At what biaxial strain in the (0001) plane does ZnBeS2 (R3m) reach a strain normal to the plane of −0.354 %, within 0.080 %? To find out, I run calculations with r2SCAN in VASP. The calculations can be set up at -1.6, -0.8, +0.8 and +1.6 %, and at no other settings.

The run at −0.8 % comes out at 0.405 %. The value so far is too high. Since a crystal that is stretched in a plane usually gets thinner across it, the next run moves to +0.8 %, which gives −0.396 %. That is close enough to the target of −0.354 %, and the search stops after two runs.